Calculations with LDA in CP2K are used to determine the biaxial strain in the (0001) plane at which the volume per atom of GaAlP2 (R3m) equals 21.0 Å³, within 0.1 Å³. It is assumed that runs are possible at 0, +1.2, +2.4 and +3.6 % and at no other settings.

A starting value of 19.9 Å³ is obtained at 0 %.

It is known that stretching a crystal usually gives it more volume. With the current value too low, the setting is therefore moved to +2.4 %, and 20.6 Å³ is obtained.

Drawing a straight line through the two most recent results places the target at about +3.8 %. The calculation is carried out at +3.6 %, the setting closest to this, giving 21.0 Å³.

The required value, 21.0 Å³, is reproduced within the tolerance, and the search is concluded.